This search covers 11 crystals of two elements. The target is a Young's modulus of 23 GPa, within 4 GPa. We run rVV10 in VASP for one candidate at a time. We already know the mean nearest-neighbour distance of every candidate from earlier calculations:

| candidate | structure | mean nearest-neighbour distance (Å) |
|---|---|---|
| MoS2 | P6_3/mmc | 2.44 |
| GeTe | R3m | 2.88 |
| WS2 | R3m | 2.44 |
| CoCl2 | R-3m | 2.45 |
| CdI2 | CdI2 type | 3.05 |
| PdTe2 | Pa-3 | 2.81 |
| LaN | rock salt | 2.67 |
| SnCl2 | CdI2 type | 2.90 |
| BP | P6_3/mmc | 1.86 |
| WS2 | P6_3/mmc | 2.44 |
| VCl2 | C2/m | 2.48 |

This rule holds for crystals of two elements in earlier results: if the mean nearest-neighbour distance is larger, the Young's modulus is mostly lower. It guides the search.

For LaN, the first candidate, the Young's modulus is 173 GPa. Too high. We move to a larger mean nearest-neighbour distance and choose CdI2, whose mean nearest-neighbour distance is 3.05 Å. The result is 22 GPa. So this crystal is the one we wanted. We stop.